## Which of the crystals that contain tungsten has the wanted formation energy?

Among 14 crystals that contain tungsten, we look for one with a formation energy of -0.651 eV/atom, within 0.030 eV/atom. The formation energy is calculated with r2SCAN+D3(BJ) using VASP 6.6.1, for one candidate after another.

The table below lists the mean nearest-neighbour distance of each candidate, taken from earlier calculations.

```
candidate          mean nearest-neighbour distance (Å)
W3MoSe4S4 (Pm)                                  2.4464
NbW2MoSe8 (Pmm2)                                2.5348
Nb2WS6 (P-6m2)                                  2.4461
ReW3Te4S4 (Pm)                                  2.5354
Nb2W2SeS7 (Pm)                                  2.4270
ReWS4 (C2/m)                                    2.3851
ReWS4 (Cm)                                      2.3853
TaWSn2S8 (Pmm2)                                 2.4693
W3Se2S4 (Cm)                                    2.4314
WMoTeS3 (Cm)                                    2.4520
VWMo2Te8 (Pm)                                   2.7144
TaNbW2SeS7 (Pm)                                 2.4402
TaNbW2S8 (Pmm2)                                 2.4311
NbWTe2Se2 (P-6m2)                               2.6665
```

The choice is guided by earlier results for crystals that contain tungsten. In these, a larger mean nearest-neighbour distance mostly comes with a higher formation energy. The first candidate is ReW3Te4S4, with a formation energy of -0.357 eV/atom. Too high. W3Se2S4, with a smaller mean nearest-neighbour distance of 2.4314 Å, comes next. It yields -0.853 eV/atom. A linear estimate from the two most recent results suggests a mean nearest-neighbour distance of roughly 2.4738 Å. The closest candidate left is TaWSn2S8, at 2.4693 Å, which yields -0.540 eV/atom. A straight line through the last two results puts the target at a mean nearest-neighbour distance of about 2.4559 Å. Of the remaining candidates, WMoTeS3 comes nearest, with 2.4520 Å, and gives -0.793 eV/atom. After four runs, it is worth taking stock. The rule behind the search, together with the values computed so far, places the wanted mean nearest-neighbour distance between 2.4520 Å and 2.4693 Å. None of the candidates left to try has a value in that interval, so the search stops at this point. Of the crystals computed, TaWSn2S8 came closest, at -0.540 eV/atom.